At which pressure does the density of ZnSe (zinc blende) reach 5.39 g/cm³, within 0.01 g/cm³? Calculations with N12-SX in VASP are used to find it. The available settings are 0, 0.5, 1 and 2 GPa, and runs at any other setting are not possible.

The search begins at 0 GPa, which gives 5.25 g/cm³. Because pressure raises the density, a value that is too low calls for a move toward 1 GPa. That run gives 5.32 g/cm³. A linear estimate from the last two runs puts the target near 2.00 GPa. The next run is at 2 GPa, the closest setting available, and gives 5.39 g/cm³. With 5.39 g/cm³ at 2 GPa, the target is met after three runs.

The following table gives all runs in the order in which they were carried out.

```
pressure (GPa)  density (g/cm³)
0                          5.25
1                          5.32
2                          5.39
```